For TaVS5 (Pmm2), which pressure gives a volume per atom of 19.3 Å³ within 0.1 Å³? Calculations with LDA in VASP decide. Restriction: the setting is limited to 0, 3, 6 and 9 GPa.

At 0 GPa, the first run gives 19.9 Å³. It is known that pressure lowers the volume per atom. With the value too high, the search moves to 6 GPa, which gives 18.8 Å³. The linear estimate is about 3.3 GPa, and the nearest setting available is 3 GPa. It gives 19.3 Å³. This is close enough to the target, and the search ends here after three runs.